For Sc2AlGaO6 (P-6m2), the strain along [0001] under uniaxial stress is to be found at which the band gap equals 3.070 eV to within 0.008 eV. The question is answered by calculations with PBEsol, using VASP. No settings other than -1.6, -0.8, 0, +0.8 and +1.6 % were considered in the calculations.

At 0 %, the first run yields 3.165 eV. This is too high, and the direction cannot be told from one run, so a second run is made at −1.6 %, giving 3.245 eV. A straight line through the last two runs reaches the target at about +1.90 %. The nearest available setting is +1.6 %, which gives 3.075 eV. The deviation from the target is within the tolerance. The search was therefore closed.